For Be4TeO7 (F-43m), we look for the biaxial strain in the (111) plane that gives a band gap of 3.402 eV (within 0.008 eV). Calculations with HSE06@PBE in GPAW will tell us. A note on structures. These were relaxed with PBEsol before the calculations here. The available settings are -1.5, -1, -0.5 and 0 %. No values in between can be computed here.

Our starting point is 0 %. There the value is 3.295 eV. We started at the extreme setting. The value was too low. So we can only move in one direction, and −0.5 % comes next. It gives 3.352 eV. Draw a straight line through the last two runs. It reaches the target at about −0.94 %. The nearest available setting is −1 %. It gives 3.403 eV. This is close enough to the target of 3.402 eV. We stop here.

For reference, the next table repeats each run from the text above, in the sequence in which the runs were carried out.

| strain (%) | band gap (eV) |
|---|---|
| 0 | 3.295 |
| −0.5 | 3.352 |
| −1 | 3.403 |